We looked for the biaxial strain in the (0001) plane that brings the mean nearest-neighbour distance of GaInN2 (R-3m) to 2.188 Å, with a tolerance of 0.002 Å, using PBEsol in SIESTA. The calculations could be done at -3.6, -2.4, -1.2 and 0 % only.

At 0 %, the result is 2.203 Å. Since stretching a crystal usually moves its atoms apart and our value was too high, it made sense to try -1.2 % next. That run gave 2.188 Å. This meets the target of 2.188 Å within the tolerance, which ends the search.